A surface energy of 1.01 J/m², within 0.03 J/m², was sought among 11 films that contain tin by calculating one candidate at a time with PBE in the unnamed code. The candidates are listed below together with their mean nearest-neighbour distance, as determined in earlier calculations.

| candidate | crystal structure | film | mean nearest-neighbour distance (Å) |
|---|---|---|---|
| ZnSnN2(100) | Pca2_1 | 8.9 Å | 2.000 |
| GeSnTeSe(11-20) | R3m | 19.1 Å | 2.760 |
| Si3GeSnC3(11-20) | P3m1 | 5.1 Å | 1.919 |
| SnPb4S5(100) | I4/mmm | 4.2 Å | 2.714 |
| Ba4CdHgSn2(10-10) | R-3m | 8.7 Å | 3.518 |
| AuPdSn8(010) | C222 | 11.8 Å | 2.813 |
| Si3Ge2SnC2(11-20) | P3m1 | 9.1 Å | 2.034 |
| Si3Ge2Sn2C3(11-20) | R3m | 3.6 Å | 1.999 |
| Si4Ge2SnC3(11-20) | R3m | 7.0 Å | 2.052 |
| Sn4As3(10-11) | R-3m | 3.6 Å | 2.697 |
| La2NiSnO6(010) | P2_1/c | 8.7 Å | 2.102 |

The selection was guided by earlier results for films that contain tin, in which a larger mean nearest-neighbour distance is mostly accompanied by a lower surface energy. For ZnSnN2(100), the first candidate, the calculation gave 1.10 J/m². The target having been exceeded, La2NiSnO6(010) was chosen for its larger mean nearest-neighbour distance of 2.102 Å. Its calculation gave 0.98 J/m². The search was accordingly concluded, this crystal being the one that was looked for.